The search described below seeks the biaxial strain in the (001) plane at which SiGe (zinc blende) has a minimum optical phonon frequency of 436.5 cm⁻¹, within 0.5 cm⁻¹, with every run done with Tersoff in LAMMPS 22 Jul 2025. Runs are available at -1, -0.5, +0.5 and +1 % and at no other settings, which means the setting in question can only be one of these.

Starting at −1 %, the calculation gives 447.5 cm⁻¹. The first run sat at one end of the available settings, and its value came out too high. That left settings on one side only, so the search moved to −0.5 %, which gave 447.1 cm⁻¹. The last step went in the right direction but not far enough, so the next run goes further, to +0.5 %, and gives 441.7 cm⁻¹. Drawing a straight line through the two most recent points puts the target at roughly +1.46 %, and the run at +1 %, the nearest available setting, yields 436.8 cm⁻¹. Since the value is within the tolerance, the search ends at this run, having used four runs in total.